Among 13 crystals of three elements, the aim is to find a crystal with a band gap of 0.9 eV, within 0.1 eV. The calculations use PW91 in GPAW and treat one candidate at a time. The calculations start from structures that had been relaxed beforehand with PBE.

For every candidate, the mean atomic mass is known in advance. The values are as follows.

```
candidate           mean atomic mass (u)
LuGaO3 (R-3)                          59
TiMnCo2 (Heusler)                     55
CoCuPd (P3m1)                         76
Ni2TeO6 (P4_2/mnm)                    38
WSiO4 (I-4m2)                         46
Si3GeO8 (Pmmm)                        24
HfSnSe4 (Pc)                         102
Ba3PbO (Pm-3m)                       127
MgCu4Sn (F-43m)                       66
SiGe5N8 (R-3m)                        36
AgReS4 (I4_1/amd)                     70
Bi2SeO2 (I4/mmm)                     106
SnSiO4 (Cc)                           35
```

Since earlier results for crystals of three elements show that those with a higher mean atomic mass mostly have a smaller band gap, the mean atomic mass of each candidate offered a guide to where its band gap would lie.

1. Si3GeO8 is calculated first. Its band gap is 3.6 eV.
2. With the value too high, a candidate with a higher mean atomic mass follows. CoCuPd, whose mean atomic mass is 76 u, gives 0.0 eV.
3. According to a straight line through the last two results, a mean atomic mass of about 63 u should meet the target. The closest of the remaining crystals is MgCu4Sn, with 66 u, which gives 0.0 eV.
4. This is below the target, and WSiO4 is chosen next for its lower mean atomic mass of 46 u. It yields 0.8 eV.

This is the crystal sought, since its result meets the target of 0.9 eV.